### Dependence of the density of CuAuSnBi (P3m1) on biaxial strain in the (11-20) plane

This section determines the biaxial strain in the (11-20) plane at which the density of CuAuSnBi (P3m1) reaches 10.627 g/cm³, within 0.010 g/cm³. The question is answered by calculations with SevenNet-l3i5 in SevenNet 0.13.0. For this purpose, computations are limited to the values -2, -1, 0, +1 and +2 %.

An initial calculation at 0 % yields 10.695 g/cm³. The result so far is too high. The relation that stretching a crystal usually lowers its density determines the side on which the search continues, and the calculation at +1 % yields 10.633 g/cm³. The result is therefore close enough to the target of 10.627 g/cm³, and the search ends after two runs.